Which of 12 crystals that contain carbon has a bulk modulus of 237.38 GPa, to within 6.00 GPa? To answer this, candidates are calculated one after another with PET-OMAD-S, using UPET.

Earlier calculations provide the volume per atom for every candidate, as set out in the following table.

\begin{tabular}{lrr}
\hline
candidate & structure & volume per atom (Å³) \\
\hline
HfTi3C4 & Pm-3m & 10.6 \\
Si3GeSnC3 & C2 & 13.8 \\
HfInC2 & P2/m & 12.9 \\
Si8Ge6SnC & Cm & 20.2 \\
TiSiC2 & P3m1 & 11.6 \\
Zr3Hf3SiC2N3 & Cm & 13.1 \\
TiNbAlC & P-6m2 & 13.9 \\
VSiC2 & P6\_3mc & 10.9 \\
SrAl2C2 & P-3m1 & 13.9 \\
ZrHfCN & P4/mmm & 12.0 \\
Si3C5 & P-43m & 9.1 \\
In2CS & P3m1 & 20.6 \\
\hline
\end{tabular}

For crystals that contain carbon, a larger volume per atom has mostly been accompanied by a lower bulk modulus in earlier results. This relation is used to direct the search.

The search started from VSiC2, for which the calculated bulk modulus is 205.23 GPa. Since the value falls short of the target, the next candidate was chosen with a smaller volume per atom. This is Si3C5, at 9.1 Å³, and the result was 232.42 GPa. The result matches the target of 237.38 GPa, so this is the crystal that was looked for.